Searching among crystals that contain silicon for a wanted band gap

Among 10 crystals that contain silicon, we look for one with a band gap of 6.54 eV, to within 0.20 eV. Calculations use HSE06 in VASP, one candidate per run.

Below, each candidate appears with its mean atomic mass, which is already known.

| candidate | structure | mean atomic mass (u) |
|---|---|---|
| GeSiO3 | cubic perovskite | 29.74 |
| Si2N2O | Cmc2_1 | 20.04 |
| CoSi | P2_13 | 43.51 |
| Be2SiSnSb2As2 | P1 | 69.77 |
| ZnSiAsP | P-4 | 49.84 |
| MgSiO3 | R-3 | 20.08 |
| Cd4SiGe3As4P4 | P1 | 69.95 |
| SiC2N4 | Pn-3m | 15.45 |
| SiSn3O8 | P3 | 42.68 |
| TiSiO4 | P6_3mc | 23.32 |

For crystals that contain silicon, earlier results show that the band gap is mostly smaller where the mean atomic mass is higher. We let this guide the search. For TiSiO4, the first crystal calculated, the band gap is 5.93 eV. The result is below the target, which points to a crystal with a lower mean atomic mass. For Si2N2O, with a mean atomic mass of 20.04 u, the value obtained is 6.62 eV. The result is close enough to 6.54 eV, so we have found the crystal we were after.